This search varies the pressure for GaN (wurtzite) until its heat capacity at 300 K comes within 0.1 J/(K·mol of atoms) of 17.7 J/(K·mol of atoms). Each run uses PET-OMAD-S in UPET. Runs are possible only at 0, 4, 8 and 12 GPa.

The first run, at 0 GPa, gives 18.0 J/(K·mol of atoms). The first run sits at an end of the available range, and its value is too high. This leaves settings on one side only. The next run uses 4 GPa and gives 17.7 J/(K·mol of atoms). With this result inside the tolerance, the search ends. It takes two runs in all.